For AlN (rock salt), we search for the biaxial strain in the (001) plane at which the density equals 4.170 g/cm³ within 0.009 g/cm³. All runs use PBEsol in the unnamed code. Runs are possible at -3.6, -2.4, -1.2 and 0 %, and at no other setting.

At 0 %, the first calculation yields 4.113 g/cm³. We know that stretching a crystal usually lowers its density. With the current value too low, this points to -2.4 %, which yields 4.237 g/cm³.

The last two runs, joined by a straight line, reach the target near -1.1 %. The run at -1.2 %, the nearest setting, returns 4.175 g/cm³. This matches the target 4.170 g/cm³ within the tolerance, so no further run is needed. The search uses three runs.